### Finding the biaxial strain in the (001) plane that gives SiGeO4 (P-42_1m) a chosen minimum direct gap

The question here is at which biaxial strain in the (001) plane the minimum direct gap of SiGeO4 (P-42_1m) reaches 2.66 eV, to within 0.01 eV. We answer it with PBEsol calculations in GPAW. Keep in mind that the search is limited to the settings -0.8, 0, +0.8 and +1.6 %, because runs can only be carried out at these.

At 0 %, the starting point, the calculation yields 2.83 eV. The value is too high so far. Since one result says nothing about the direction, we try a second setting, +1.6 %, and obtain 2.66 eV. This meets the target within the tolerance, and the search stops here. All together, two runs were made.